**ZnCdO2 (Cm): biaxial strain in the (001) plane needed for a given band gap**

At which biaxial strain in the (001) plane does the band gap of ZnCdO2 (Cm) reach 0.354 eV, within 0.005 eV? r2SCAN calculations in GPAW 26.7.0 answer this. Calculations are available only at -4.5, -3, -1.5 and 0 %.

First run: 0 %, giving 0.421 eV.

Because the first run, at the end of the range, gave too high a value, all remaining candidates lie on one side. The next is -1.5 %, with a result of 0.392 eV.

Drawing a straight line through the last two runs puts the target near -3.5 %. The closest available setting is -3 %, which gives 0.356 eV.

This satisfies the tolerance. No more settings are tried.